# Searching over the pressure for a target mean nearest-neighbour distance in TaNbN2 (Pmm2)

Using VASP with LDA, we search for the pressure at which the mean nearest-neighbour distance of TaNbN2 (Pmm2) equals 2.173 Å within 0.001 Å. Calculations are possible at 0, 5, 10 and 15 GPa, but not at any setting in between.

A first run at 0 GPa yields 2.199 Å.

The current value is too high, and pressure usually brings the atoms closer together. This points towards 5 GPa, where the result is 2.189 Å.

A linear estimate from the last two runs puts the target at about 13.0 GPa. The nearest setting we can use is 15 GPa, giving 2.173 Å.

This result is close enough to the target, so no further runs are needed.